Screening of crystals that contain caesium for a prescribed minimum direct gap

This search determines which of 8 crystals that contain caesium reaches a minimum direct gap of 2.88 eV within 0.06 eV. The minimum direct gap is obtained with AM05 in Quantum ESPRESSO, for one candidate per run. Structures used in these calculations had been relaxed with PBE.

Candidates and their known mean atomic mass:

| candidate | structure | mean atomic mass (u) |
|---|---|---|
| CsPbF3 | cubic perovskite | 79.42 |
| Cs2InAuBr6 | I4/mmm | 105.70 |
| CsPbI3 | cubic perovskite | 144.16 |
| Cs2InCuBr6 | I4/mmm | 92.36 |
| CsPbCl3 | cubic perovskite | 89.29 |
| CsPbBr3 | cubic perovskite | 115.96 |
| CsLiSO4 | P6_3 | 33.70 |
| CsLiTa2O6 | R3m | 59.77 |

Selection rule, valid for crystals that contain caesium: a higher mean atomic mass mostly indicates a smaller minimum direct gap, according to earlier results.

For CsPbCl3, the first crystal calculated, the minimum direct gap comes out as 2.15 eV.

Below target. Selecting a lower mean atomic mass: CsLiTa2O6, mean atomic mass 59.77 u, result 2.91 eV.

The result agrees with the target of 2.88 eV within the tolerance. This crystal is therefore the one sought, found after two runs.